# Finding the strain along [110] under uniaxial stress that gives HfSnO4 (P-42_1m) the right minimum direct gap

At what strain along [110] under uniaxial stress does HfSnO4 (P-42_1m) arrive at a minimum direct gap of 3.335 eV, give or take 0.010 eV? The search below answers this with r2SCAN+rVV10 calculations in VASP. The structures themselves were not optimized in this step but had already been relaxed with r2SCAN. Because runs can only be performed at -3, -1.5, 0, +1.5 and +3 %, the question comes down to choosing among these settings.

To begin with, a run at 0 % gives 3.268 eV. That is too low, but a single run does not reveal which way to go, so a second run follows at -3 %. It gives 3.396 eV.

A linear estimate from the last two runs points to roughly -1.6 %, so the next run uses the nearest available setting, -1.5 %, and yields 3.339 eV. This is within the tolerance of the target value, so no further runs are needed.